We ask at which share of In replaced by Al the Poisson's ratio of InAs (zinc blende) reaches 0.2907 within 0.0020, and answer this with PBEsol calculations in Quantum ESPRESSO. We compute this quantity only at 0, 25, 50, 75 and 100 %.

The search begins at 100 %, which yields 0.2684.

The search starts at one end of the range, where the value turns out too low. The remaining settings all lie on one side, and the run with 75 % returns 0.2774.

The last step goes the right way but not far enough, so we continue to 50 %, which gives 0.2841.

A straight line through the last two runs reaches the target at about 25 %. The nearest available setting, 25 %, gives 0.2906.

This run satisfies the tolerance and completes the search.